At which biaxial strain in the (0001) plane does the in-plane stress of CdHgTeS (P3m1) come to -0.9 GPa, to within 0.2 GPa? Calculations with PBEsol in VASP 6.6.1 are used to find out. Runs are limited to -2, -1, +1 and +2 %.

A first calculation at +2 % yields 1.5 GPa. The current result is too high. Since more stretching needs more tensile stress, the next run uses +1 %, on the side this indicates. It gives 0.7 GPa. A straight line through the last two runs reaches the target at about -1.0 %. The nearest available setting is -1 %, which gives -0.8 GPa. This is within the tolerance, and the search ends.